At which biaxial strain in the (0001) plane does the strain normal to the plane of In2O3 (R-3c) reach 1.0 %, to within 0.2 %? We answer this with PET-OMat-S calculations in UPET 0.3.1. Only the settings -2, -1, +1 and +2 % are available for runs.

Starting at −2 %, we get 2.1 %.

The current result is too high. We know that a crystal that is stretched in a plane usually gets thinner across it, so we move to +1 %, and the value there is −1.0 %.

From the last two runs, a linear estimate places the target at about −0.9 %. At −1 %, the nearest available setting, we obtain 1.1 %.

This meets the target of 1.0 % within the tolerance, so no further runs are needed. In total the search took three runs.